Sought here is the thickness of a film with (100) faces at which Co2C (Pnnm) attains a density of states near the Fermi level of 1.175 states/eV per atom, within 0.020 states/eV per atom, as calculated with PBEsol in VASP. Only the following settings are available for the runs: 4.3, 6.5, 8.6 and 10.8 Å.

Starting at 8.6 Å, the calculation yields 1.302 states/eV per atom. Since the value is too high and the direction is not yet known, a second run follows at 6.5 Å, giving 1.380 states/eV per atom. Since the last step moved away from the target, the search turns to 10.8 Å on the other side, which gives 1.189 states/eV per atom. With this, the search is complete after three runs.